**Finding the shear strain between [100] and [001] that gives WMo3Se2S6 (Pmm2) a chosen mean nearest-neighbour distance**

The question here is at which shear strain between [100] and [001] the mean nearest-neighbour distance of WMo3Se2S6 (Pmm2) reaches 2.4104 Å, within 0.0005 Å. We answer it with r2SCAN+D3(BJ) calculations in VASP 6.6.1. The list of possible settings is short: 0, +1.2, +2.4 and +3.6 %. Nothing outside that list can be run.

At 0 %, our first calculation comes out at 2.4193 Å.

Since the first run sat at one end of the range and its value was already too high, there is only one direction left to go. So we move to +1.2 %, which gives 2.4169 Å.

From the last two runs, a linear estimate says about +4.5 %. We go to +3.6 %, as close as we can get, and the result is 2.4101 Å.

So +3.6 % does it, with 2.4101 Å. We got there in three runs.